Searching crystals that contain lithium for a target electronic permittivity

Using r2SCAN in the unnamed plane-wave code, we look through 13 crystals that contain lithium one by one for an electronic permittivity of 4.171, within 0.200. From previous calculations, the band gap of each candidate is as follows.

```
candidate,band gap (eV)
LiCuIBr (P3m1),2.21
Ca4LiB3N6 (Im-3m),2.73
NaLi2TaSe3S (Cm),3.02
NaLiC2 (Imm2),3.80
LiAlS2 (P6_3/mmc),2.41
LiTaO2 (P6_3/mmc),2.13
NaLiH2 (P4/mmm),4.32
LiAgCl2 (Pmn2_1),2.87
NaLiNb2O6 (C2/c),4.23
LiBiS2 (R-3m),1.77
Li3N (P6/mmm),1.48
LiYS2 (I-42d),3.32
LiInS2 (Pna2_1),2.76
```

For crystals that contain lithium, previous results suggest that the electronic permittivity is usually lower when the band gap is larger. This steers the search. Starting with NaLi2TaSe3S, the result is 2.853. This is below the target, so we move to a crystal with a smaller band gap, namely LiAlS2 (2.41 eV), which gives 4.538. The last two results, taken on a straight line, reach the target at a band gap of approximately 2.54 eV. The candidate closest to this value is Ca4LiB3N6 (2.73 eV), for which the result is 4.095. The result meets the target of 4.171, so this is the crystal we wanted.